For LiCl (rock salt), we searched for the share of Li replaced by Na at which the Young's modulus equals 57.80 GPa to within 1.00 GPa, using PBEsol as implemented in VASP 6.6.1. Only the settings 0, 25, 50, 75 and 100 % are accessible in these calculations.

The first run, at 50 %, gives 45.76 GPa. The value is below the target. Since one run alone cannot tell us which way to go, we tried 100 % next and obtained 38.16 GPa. The change was in the wrong direction, so we tried 0 %, on the opposite side. This gives 58.48 GPa. This value is close enough to the target of 57.80 GPa, and no further runs are needed. An interpolation between the runs places the exact target of 57.80 GPa at about 2.7 %.